At which biaxial strain in the (001) plane does W3Si5Ge (Cm) reach a mean nearest-neighbour distance of 2.6243 Å, within 0.0010 Å? We determine this by PBEsol calculations with VASP 6.6.1. No settings other than 0, +1.2, +2.4 and +3.6 % can be used for a run.

The first run, at +1.2 %, gives 2.6122 Å. Known from physics: stretching a crystal usually moves its atoms apart. With the current value too low, the search moves to +3.6 % and obtains 2.6282 Å.

The runs at +1.2 % and +3.6 % lie on either side of the target. A run at +2.4 %, between them, gives 2.6214 Å. No available setting meets the tolerance. The target of 2.6243 Å falls between the results for the neighbouring settings +2.4 % and +3.6 %, yet both miss it by too much. Closest is +2.4 %, which gave 2.6214 Å. Interpolating linearly between the two results, the target would be reached at about +2.9 %.